Among 8 crystals of space group P1 that contain selenium, we seek one whose band gap is 0.67 eV, within 0.07 eV. Calculations with PBE in the unnamed plane-wave code check the candidates one at a time. The volume per atom of every candidate is already known from earlier calculations. Here they are.

| candidate | volume per atom (Å³) |
|---|---|
| Zn4Ag4SiSnTe6Se4 | 29.3 |
| BeSe3 | 25.5 |
| Zn4SeS3 | 21.0 |
| In5Bi7Te5Se7 | 31.5 |
| ZnInCdAgSe4 | 27.8 |
| InAg9Te8Se2 | 25.5 |
| HgPtSeF3 | 20.8 |
| Be2SeO4 | 12.2 |

Among crystals of space group P1 that contain selenium, a larger volume per atom mostly goes with a smaller band gap, according to earlier results. The search uses this to pick the next candidate.

Zn4SeS3 comes first. It gives 1.73 eV.

That is too high. So the next crystal should have a larger volume per atom. We pick BeSe3, with 25.5 Å³. It gives 0.65 eV.

That matches the target of 0.67 eV. The search ends here, after two runs.